Target volume per atom of Si3Ge3Sn2 (Cm): scan over biaxial strain in the (100) plane

We searched for the biaxial strain in the (100) plane that brought the volume per atom of Si3Ge3Sn2 (Cm) to 24.587 Å³, within 0.050 Å³, using PBEsol calculations in GPAW. Runs could be carried out only at -1.6, -0.8, 0, +0.8 and +1.6 %.

We started at -1.6 %, which gave 23.804 Å³.

The value at that point was too low. Since stretching a crystal usually gives it more volume, the next run used -0.8 %, which gave 24.064 Å³.

A linear estimate from the last two runs put the target at about +0.81 %, so we ran at +0.8 %, the closest setting available. It gave 24.605 Å³.

This met the requirement, and no further runs were made.